Density of InAu4Sb (F-43m) as a function of pressure

This search determines the pressure that brings the density of InAu4Sb (F-43m) to 14.86 g/cm³ (tolerance 0.04 g/cm³). Each run is an SCAN calculation in VASP. Runs are available only at 0, 2, 4, 6 and 8 GPa.

Run 1 at 0 GPa: 14.12 g/cm³.

The result so far is too low. Since pressure raises the density, the next run uses 4 GPa, which gives 14.57 g/cm³.

The last two results, joined by a straight line, point to about 6.6 GPa. We run the nearest available setting, 6 GPa, and obtain 14.79 g/cm³.

The step helped but did not suffice. At 8 GPa, further along, the result is 14.98 g/cm³.

The search ends without a match. Results for 6 GPa and 8 GPa, adjacent settings, lie on either side of 14.86 g/cm³, both outside the tolerance. The nearest is 6 GPa at 14.79 g/cm³. Interpolating linearly gives about 6.7 GPa.